### Search among crystals of space group Imm2 for a target Young's modulus

The aim is to find, among 8 crystals of space group Imm2, one with a Young's modulus of 188.6 GPa, within 7.0 GPa. Candidates are calculated one after the other with MACE-MPA-0+D3(BJ) in MACE 0.3.16.

The table lists the mean nearest-neighbour distance of every candidate, taken from earlier calculations.

| candidate | mean nearest-neighbour distance (Å) |
|---|---|
| MgHg4Te5 | 2.8126 |
| AlGa2N3 | 1.9080 |
| Al2GaAs3 | 2.4536 |
| SiGeSn2O8 | 1.8685 |
| Be4CdTe4S | 2.3524 |
| In2BP3 | 2.1713 |
| Mg4Zn3O7 | 2.1108 |
| BaSc2TiO6 | 1.9953 |

The choice of the next candidate follows a trend from earlier results for crystals of space group Imm2: where the mean nearest-neighbour distance is larger, the Young's modulus is mostly lower.

The search starts with MgHg4Te5, which gives 35.0 GPa.

This is too low, so the next candidate has a smaller mean nearest-neighbour distance: In2BP3, with 2.1713 Å. It gives 69.4 GPa.

Since the value is below the target, the search moves to a smaller mean nearest-neighbour distance. AlGa2N3, at 1.9080 Å, yields 257.0 GPa.

Linear estimate from the last two results: a mean nearest-neighbour distance of about 2.0040 Å. The closest remaining candidate is BaSc2TiO6, at 1.9953 Å. Result: 140.3 GPa.

The search ended without a match. From the results so far and the search rule, the wanted crystal should have a mean nearest-neighbour distance between 1.9080 Å and 1.9953 Å. No untried candidate lies in that range. Closest result: BaSc2TiO6, with 140.3 GPa.